What biaxial strain in the (100) plane brings ZrTiSe4 (P2/m) to the wanted volume per atom

The task is to find the biaxial strain in the (100) plane at which ZrTiSe4 (P2/m) has a volume per atom of 22.842 Å³, to within 0.080 Å³. The volume per atom is calculated with r2SCAN+D3(BJ) in VASP. Calculations can only be carried out at the following settings: -2.4, -1.2, 0, +1.2 and +2.4 %.

The first run, at 0 %, gives 23.667 Å³. The value so far is too high. Since stretching a crystal usually gives it more volume, the next setting to try is −1.2 %, which gives 23.252 Å³.

The linear estimate from the last two runs is about −2.4 %. The closest setting we can use is −2.4 %, and there the result is 22.835 Å³. This is within the tolerance of the target, so the search ends here.